At which biaxial strain in the (0001) plane does the band gap of SnS2 (CdI2 type) come to 1.34 eV, to within 0.02 eV? This is answered here by PBE+D3(BJ) calculations using Quantum ESPRESSO. The available settings are restricted to -1.6, -0.8, 0, +0.8 and +1.6 %.

Starting at +0.8 %, the calculation yields 1.11 eV. As the result is too low and a single run does not indicate the direction, a second calculation is performed at -0.8 %, yielding 1.27 eV. A linear estimate from the last two results places the target near -1.50 %. The closest setting available is -1.6 %, which yields 1.35 eV. Agreement with the target within the tolerance is reached, and the search is closed, three runs having been made.